Using PBE in the unnamed plane-wave code, we look for the biaxial strain in its plane that brings the minimum direct gap of Hf2Se3S (single layer) to 0.722 eV, with a tolerance of 0.030 eV. The available settings are limited to 0, +1.5, +3 and +6 %.

Starting at +3 %, the result is 1.073 eV. That is too high, and a single run doesn't tell us which way to go, so a second run is made at +1.5 %. It gives 0.911 eV. Drawing a straight line through the last two results, we expect the target near -0.3 %. We take the closest available setting, 0 %, and get 0.732 eV. This lies within the tolerance around the target of 0.722 eV, and the search stops after three runs.

The following table gathers every run described so far, listed in the order they were made.

```
strain (%)  minimum direct gap (eV)
3                             1.073
1.5                           0.911
0                             0.732
```